The mean nearest-neighbour distance of SiGe (zinc blende) is to be brought to 2.44 Å, within 0.03 Å, by choosing the share of Ge replaced by C. Each run is a PBE calculation in GPAW 26.7.0. The available settings are 0, 25, 50, 75 and 100 %. Runs cannot be performed anywhere else.

We start at 25 % and obtain 2.17 Å.

This is too low, and one run does not show which way to go, so a second run is made at 0 %. It gives 2.43 Å.

This falls within the tolerance, which ends the search.